The heat capacity at 300 K of Pd (fcc) as a function of share of Pd replaced by Rh

This search seeks the share of Pd replaced by Rh for which Pd (fcc) has a heat capacity at 300 K of 24.71 J/(K·mol of atoms), with a tolerance of 0.05 J/(K·mol of atoms). Each run is a PBEsol calculation performed in VASP 6.6.1. Within this study, a crystal can be evaluated at 0, 25, 50, 75 and 100 % only.

The first run, at 25 %, gives 25.45 J/(K·mol of atoms).

The value is too high. Since one run alone does not indicate the direction, a further calculation is performed at 0 %. It yields 25.60 J/(K·mol of atoms).

The direction of the last step was wrong. On the other side, at 50 %, the calculation gives 25.29 J/(K·mol of atoms).

The previous step went the right way without going far enough. A run at 100 %, beyond it, yields 24.68 J/(K·mol of atoms).

The target of 24.71 J/(K·mol of atoms) is thereby met within the tolerance, and the search stops here.

The table that follows lists each of the runs described above, ordered as they were performed.

| share replaced (%) | isobaric heat capacity at 300 K (J/(K·mol of atoms)) |
|---|---|
| 25 | 25.45 |
| 0 | 25.60 |
| 50 | 25.29 |
| 100 | 24.68 |